In this section, 9 crystals that contain nitrogen were searched for one with a density of 12.402 g/cm³ to within 0.200 g/cm³. The runs were made one after another with SevenNet-l3i5 in SevenNet. The mean atomic mass of each candidate was already known and is listed in the following table.

```
candidate      structure  mean atomic mass (u)
ZrTiN2             P-3m1                  41.8
NbN            rock salt                  53.5
Al3GaIn2As3N3         Cm                  53.9
Hf5TiN6            P-3m1                  85.4
Hf2Ti3Mo3N8           Pm                  56.3
Nb2WCN2            P-6m2                  68.3
Al2GaInN4            I-4                  36.8
ZrVCN               P3m1                  42.0
Fe2Co2N           P4/mmm                  48.7
```

The selection was guided by earlier results for crystals that contain nitrogen, in which the density was mostly higher where the mean atomic mass was higher.

1. The search began with Nb2WCN2, which gave 10.177 g/cm³.
2. The result fell short of the target, and a candidate with a higher mean atomic mass was chosen, Hf5TiN6 at 85.4 u. This gave 12.455 g/cm³.

The crystal examined last was accordingly the one being looked for.